We search 10 crystals of space group I-4m2 for a minimum direct gap of 0.91 eV, within 0.10 eV, calculating one candidate after another with r2SCAN+rVV10 in VASP.

The table shows the volume per atom of every candidate, taken from earlier calculations.

```
candidate  volume per atom (Å³)
Si2CO2                     10.5
Al3As2P                    21.9
Ge2CO2                     11.8
Sc2GeTe4                   28.8
ZnCd2Te3                   32.5
Cd5TeSe4                   29.8
Cd5Te3Se2                  32.2
Ga3SbAs2                   24.5
Ga3As2P                    21.7
ZrTiO4                     12.8
```

In earlier results for crystals of space group I-4m2, the minimum direct gap was mostly smaller where the volume per atom was larger. This tells us which candidate to try next.

1. Starting with ZrTiO4, we get 2.90 eV.
2. Too high. We move to a larger volume per atom and take Cd5TeSe4, with 29.8 Å³, which gives 0.86 eV.

That matches the target 0.91 eV within the tolerance, so this is the crystal we wanted.